# Determination of the pressure required for a target band gap in B3AsP2 (Pmm2)

Calculations at the PBEsol level with VASP 6.6.1 were used to find the pressure for which the band gap of B3AsP2 (Pmm2) equals 0.938 eV to within 0.006 eV. No runs are possible at settings other than 0, 4, 8 and 16 GPa.

The search was started at 0 GPa, where 0.993 eV was found. The first run sat at the edge of the available settings and exceeded the target. The search therefore moved inward to 4 GPa, where the result was 0.962 eV. A linear estimate based on the last two results places the target near 7.1 GPa. The closest available setting is 8 GPa, at which 0.934 eV was obtained. The deviation from the target of 0.938 eV is smaller than the tolerance, and the search was stopped at this point.